Among 12 crystals of two elements, one with a c-axis phonon-limited resistivity at 300 K of 26.0 μΩ cm (tolerance 1.0 μΩ cm) is sought. Candidates are calculated one by one using PBEsol in the unnamed code.

Starting point: Drude plasma energy per candidate, from earlier calculations.

| candidate | structure | Drude plasma energy (eV) |
|---|---|---|
| MoB2 | R-3m | 6.23 |
| Ag3Pd | I4/mmm | 7.32 |
| ZrAu2 | I4/mmm | 2.44 |
| PtIr3 | P-6m2 | 7.64 |
| Ta2W | P-3m1 | 7.24 |
| CuO | P4_2/mmc | 3.72 |
| Hf2C | CdI2 type | 3.83 |
| PtRh3 | P-6m2 | 7.41 |
| Pd3Pt | P-6m2 | 6.15 |
| InPd5 | R32 | 4.70 |
| Ag3Sb | P-3m1 | 8.05 |
| Li3Zn2 | R-3m | 6.47 |

In earlier results for crystals of two elements, Drude plasma energies and c-axis phonon-limited resistivities at 300 K mostly moved in opposite directions: a higher Drude plasma energy, a lower c-axis phonon-limited resistivity at 300 K. This trend guides the selection here.

Run 1: ZrAu2, 74.2 μΩ cm. Above target. The next candidate, Ta2W, has a higher Drude plasma energy of 7.24 eV and returns 11.2 μΩ cm. Linear estimate from the last two points: Drude plasma energy about 6.11 eV. The closest remaining candidate is Pd3Pt, at 6.15 eV, which yields 26.2 μΩ cm. This is the crystal that was looked for, and the search ends.